This section searches 11 crystals that contain samarium for one with a net spin moment per atom of 0.839 μB to within 0.080 μB, calculating the net spin moment per atom of each candidate in turn with PBEsol in VASP 6.6.1.

The volume per atom of each candidate, known from earlier calculations, is listed below.

| candidate | structure | volume per atom (Å³) |
|---|---|---|
| SmFeNiSn2 | I-4m2 | 20.255 |
| SmNi2Si3 | P6/mmm | 14.169 |
| Sm2CuO4 | I4/mmm | 12.566 |
| SmB3O6 | C2/c | 10.181 |
| SmBi | rock salt | 33.281 |
| Sm2O3 | P-3m1 | 14.021 |
| Sm2NiSnO6 | P4/mmm | 11.965 |
| RbSmS2 | R-3m | 27.773 |
| SmRuSi | P4/nmm | 19.661 |
| SmAuO3 | cubic perovskite | 13.345 |
| SmGd2AlN | P4/mmm | 22.303 |

Trend for crystals that contain samarium from earlier results: larger volume per atom, mostly larger net spin moment per atom. The search follows this trend.

First, SmAuO3 is calculated, giving 1.094 μB. Too high. Moving to a smaller volume per atom, Sm2NiSnO6 (11.965 Å³) is calculated next and gives 1.056 μB. Above target, so the next choice is SmB3O6, with a smaller volume per atom of 10.181 Å³. It yields 0.500 μB. Search ended without a match. From the results obtained and the search rule, the wanted crystal should have a volume per atom between 10.181 Å³ and 11.965 Å³. No untried candidate falls in this interval. Closest result: Sm2NiSnO6, with 1.056 μB.